Finding a chosen minimum direct gap among crystals that contain gallium

The aim is to find, among 11 crystals that contain gallium, a crystal whose minimum direct gap is 0.9 eV, to within 0.1 eV. Candidates are calculated one after the other using PW91 in SIESTA 5.4.2. Each crystal structure had first been relaxed with PBE, and these calculations build on that.

For every candidate, the mean atomic mass is known in advance. Here it is:

| candidate | structure | mean atomic mass (u) |
|---|---|---|
| GaTlTeSe | P4/mbm | 120.17 |
| Ga2CdS4 | I-4 | 54.30 |
| ScGa3O6 | Cm | 35.01 |
| AlGa2InO6 | R3 | 37.72 |
| LiGaO2 | Pna2_1 | 27.17 |
| AlGa5In2N8 | P3m1 | 44.83 |
| Al5Ga2BN8 | P3m1 | 24.83 |
| LaGaO3 | R-3c | 51.33 |
| Ga5As2P3 | R3m | 59.14 |
| Ga2InN3 | Cmc2_1 | 49.38 |
| GaInN2 | R3m | 53.14 |

Among crystals that contain gallium, a higher mean atomic mass has mostly gone with a smaller minimum direct gap in earlier results. That is a useful guide for picking the next candidate.

Starting with LiGaO2, the calculation gives 3.2 eV. Since the result is above the target, a crystal with a higher mean atomic mass comes next. Ga5As2P3, at 59.14 u, gives 0.9 eV. This crystal is within the tolerance, and the search is complete.